This search looks for a maximum zone-centre phonon frequency without LO shift of 144.36 cm⁻¹, within 20.00 cm⁻¹, among 9 crystals of space group R3m, calculating one candidate at a time with r2SCAN in the unnamed plane-wave code.

From earlier calculations, the candidates have the following mean nearest-neighbour distances:

```
candidate,mean nearest-neighbour distance (Å)
TaVWC2,2.115
Be3CdSeS3,2.180
GaIn3SbP3,2.502
BiSb,2.999
Si2GeSn,2.450
ZnHgTeSe,2.555
GaIn3Sb2P2,2.578
Zn5TeSeS3,2.382
ZnBe3Te2S2,2.280
```

Among crystals of space group R3m, earlier results link a larger mean nearest-neighbour distance to a lower maximum zone-centre phonon frequency without LO shift in most cases. The search uses this.

The first candidate is GaIn3Sb2P2, with a maximum zone-centre phonon frequency without LO shift of 340.68 cm⁻¹.

A larger mean nearest-neighbour distance should lower the result, so BiSb (2.999 Å) follows and gives 135.04 cm⁻¹.

This crystal fits the target, and no further candidates are needed.